Identification of a crystal with the required band gap among crystals that contain magnesium

From 10 crystals that contain magnesium, a crystal with a band gap of 3.7 eV, within 0.1 eV, is to be found. Candidates are calculated singly with PBEsol in VASP 6.6.1. Values of mean nearest-neighbour distance already calculated for the candidates are collected in the following table.

| candidate | structure | mean nearest-neighbour distance (Å) |
|---|---|---|
| MgGa2O4 | R3m | 1.936 |
| MgCdC2O6 | R-3 | 1.474 |
| MgZnO2 | P4mm | 2.110 |
| MgHgGePbAs4 | I-4 | 2.526 |
| MgGa2O4 | spinel | 1.981 |
| Ba2Mg4Bi3As | Cm | 2.948 |
| Li2MgIn | Heusler | 2.870 |
| MgIn2S4 | spinel | 2.507 |
| Mg5TeSeS3 | Imm2 | 2.514 |
| MgZn3S4 | I-42m | 2.337 |

Earlier results for crystals that contain magnesium show that those with a larger mean nearest-neighbour distance mostly have a smaller band gap. This is used to guide the choice of candidates.

1. MgIn2S4 is calculated first, giving 1.7 eV.
2. Too low. A smaller mean nearest-neighbour distance is chosen next, that of MgGa2O4 (R3m) (1.936 Å), which yields 2.5 eV.
3. The result is too low. MgCdC2O6, whose mean nearest-neighbour distance is smaller at 1.474 Å, follows and gives 3.7 eV.

This crystal is therefore the one that was sought, and the search ends.